The question is which of 15 crystals that contain tin has a mean nearest-neighbour distance of 2.6954 Å, within 0.0400 Å. It is answered by calculating the mean nearest-neighbour distance of the candidates one by one, with WC in GPAW. Each candidate has a known mean atomic mass, and these values are listed in the following table.

```
candidate      structure  mean atomic mass (u)
SnO2              rutile                 50.24
GeSnC2             P-4m2                 53.84
SnSiO4             P-4m2                 35.13
BaZrSnPbO6         F-43m                 65.05
PtSn           NiAs type                156.90
MgAuSn      half-Heusler                113.33
CoSn           CsCl type                 88.82
Fe6SiGeSn            P-6                 61.61
SiSn                Imm2                 73.40
Ag3Sn              Fm-3m                110.58
Sn2TeS            P4/mmm                 99.27
Zr3Sn              Pm-3n                 98.10
AlSn            P6_3/mmc                 72.85
GeSnO4             P-4m2                 42.56
SnTe           rock salt                123.16
```

From earlier results it is known that, for crystals that contain tin, the mean nearest-neighbour distance is mostly larger when the mean atomic mass is higher. This rule, which is limited to crystals that contain tin, is followed here.

1. The calculation is first made for MgAuSn, giving 2.7841 Å.
2. This result is too high, so a crystal with a lower mean atomic mass is chosen next: Ag3Sn, whose mean atomic mass is 110.58 u. It gives 2.8833 Å.
3. The result for Ag3Sn has moved away from the target, against the rule of thumb. So mean atomic mass is not all that counts, and the search is continued. A lower mean atomic mass should bring the value down, so Zr3Sn is chosen, with 98.10 u. Its result is 2.8666 Å.
4. The value is too high. The next candidate is therefore CoSn, whose mean atomic mass of 88.82 u is lower, and 2.6936 Å is found for it.

This result lies within the tolerance, and the search among the crystals is stopped here after four runs.